Goal: find the biaxial strain in the (001) plane at which the volume per atom of Cr6IrRuN2 (P4/mmm) reaches 11.21 Å³, within 0.02 Å³. Calculations with PBE in VASP 6.6.1 answer this. Runs are possible only at 0, +1, +2 and +3 %.

The first run, at 0 %, gives 11.05 Å³. Current result too low, and stretching a crystal usually gives it more volume, so the search moves to +2 %. Result: 11.37 Å³. By a straight line through the last two points, the target lies at about +1.0 %. The run at +1 %, the closest setting available, gives 11.21 Å³. This is within the tolerance, so the search ends.